**Finding the share of Zr replaced by Sc that gives ZrN (rock salt) a target volume per atom**

We want the share of Zr replaced by Sc at which ZrN (rock salt) has a volume per atom of 11.79 Å³, to within 0.03 Å³. The runs use PBEsol in VASP. The available settings are 0, 33.3, 66.7 and 100 %. There are no runs at any other setting.

Starting point: 66.7 %, which gives 11.37 Å³. Too low, and one run alone gives no direction. At 100 % the result is 11.18 Å³. Wrong direction. We go to 33.3 %, on the other side, and get 11.58 Å³. Same direction, one step further: 0 %, with 11.81 Å³. That is close enough to 11.79 Å³, within the tolerance, so the search ends after four runs. Interpolated between the runs, the setting for exactly 11.79 Å³ is about 2.9 %.